The study seeks the share of Te replaced by Se at which Te (P3_121) has a lattice parameter a of 6.946 Å, within 0.030 Å. We run PET-OMAD-S in UPET 0.3.1 to find it. Runs are available at 0, 16.7, 50, 83.3 and 100 % and at no other setting.

We start at 0 % and obtain 7.520 Å.

The opening run at the edge of the range returns a value above the target. That leaves settings on one side only, and 50 % comes next, with a result of 7.334 Å.

The last step goes the right way but not far enough, so we continue to 83.3 %. It gives 7.107 Å.

The change points the right way but falls short. We go on to 100 % and obtain 6.963 Å.

That meets the target of 6.946 Å within the tolerance, and the search stops after four runs.